The runs below search 16 crystals of four elements for one with a band gap of 1.743 eV, within 0.200 eV. Candidates are taken in turn, and each is calculated with PBEsol+D3 in GPAW. Structural relaxation was done in a separate, earlier step with HSE06, and the values here were computed on the resulting structures.

The table below gives the mean atomic mass of each candidate, which was already known before the search began.

```json
[
  {"candidate": "MgZn3Cd2S6 (P31m)", "mean atomic mass (u)": 53},
  {"candidate": "Al4InSb4P (I-4)", "mean atomic mass (u)": 74},
  {"candidate": "AlGa3Ag4Te8 (C2)", "mean atomic mass (u)": 106},
  {"candidate": "BaLiCuO2 (Imma)", "mean atomic mass (u)": 48},
  {"candidate": "Ba2BiSbO6 (R-3)", "mean atomic mass (u)": 70},
  {"candidate": "Ba2Al3GaO8 (P3)", "mean atomic mass (u)": 40},
  {"candidate": "Al4GaAsP4 (Cm)", "mean atomic mass (u)": 38},
  {"candidate": "AlGa3Ag4S8 (C2)", "mean atomic mass (u)": 58},
  {"candidate": "Li6Si2SnF18 (P3)", "mean atomic mass (u)": 21},
  {"candidate": "InB4Sb4P (I-4)", "mean atomic mass (u)": 68},
  {"candidate": "Bi4TeSO4 (Cmmm)", "mean atomic mass (u)": 106},
  {"candidate": "Ca2InAgSe4 (I-42m)", "mean atomic mass (u)": 77},
  {"candidate": "GaInAg2O4 (P2/m)", "mean atomic mass (u)": 58},
  {"candidate": "Mg2InAgSe4 (I-42m)", "mean atomic mass (u)": 73},
  {"candidate": "InCdAgSe3 (Cm)", "mean atomic mass (u)": 95},
  {"candidate": "Li6SiSn2F18 (P3)", "mean atomic mass (u)": 24}
]
```

For crystals of four elements, earlier results show that the mean atomic mass and the band gap mostly move in opposite directions, with a higher mean atomic mass usually meaning a smaller band gap. This pattern guided which candidates were tried. For InB4Sb4P, the first crystal tried, the result is 0.783 eV. Since the value lies below the target, the search moves to a lower mean atomic mass and takes MgZn3Cd2S6 (53 u), which yields 1.661 eV. That result matches the target of 1.743 eV, so this crystal is the one that was sought.